The target is a refractive index at 193 nm of 2.432 ± 0.006 for Ca2GeO4 (I4/mmm). The required biaxial strain in the (100) plane is found from PBEsol runs in VASP 6.6.1. The accessible settings are restricted to -0.75, 0, +0.75 and +1.5 %.

Starting at 0 % gives 2.470. The result lies above the target. To find the direction, we calculate at +0.75 % and obtain 2.435. This is within tolerance of the target, and no further runs are needed.